Calculations with PBEsol+D3(BJ) (GPAW 26.7.0) were run on one candidate after the other to find which of 11 crystals of two elements has an effective electron mass of 0.463 mₑ, with a tolerance of 0.040 mₑ. All crystal structures were relaxed beforehand with r2SCAN+D3(BJ).

Listed below is the band gap for each candidate, as known from earlier calculations.

```json
[
  {"candidate": "GaSe (P6_3mc)", "band gap (eV)": 0.9},
  {"candidate": "Bi2Se3 (R-3m)", "band gap (eV)": 0.3},
  {"candidate": "TeI4 (I4_1/amd)", "band gap (eV)": 1.4},
  {"candidate": "BiBr3 (C2/m)", "band gap (eV)": 2.6},
  {"candidate": "HBr (Cmc2_1)", "band gap (eV)": 4.7},
  {"candidate": "SiBr4 (P2_1/c)", "band gap (eV)": 4.1},
  {"candidate": "GaSe (C2/m)", "band gap (eV)": 0.7},
  {"candidate": "PbI2 (P6_3mc)", "band gap (eV)": 2.2},
  {"candidate": "CdI2 (P6_3mc)", "band gap (eV)": 2.1},
  {"candidate": "SnS2 (CdI2 type)", "band gap (eV)": 1.3},
  {"candidate": "HCl (Cmc2_1)", "band gap (eV)": 5.8}
]
```

Since, for crystals of two elements, a larger band gap has mostly been found together with a larger effective electron mass, this trend served as a guide for the choice.

To begin, Bi2Se3 is taken, giving an effective electron mass of 0.122 mₑ. Below target. Next is CdI2, chosen for its larger band gap (2.1 eV), with the result 0.445 mₑ. This matches 0.463 mₑ within the tolerance, and the search ends with this crystal.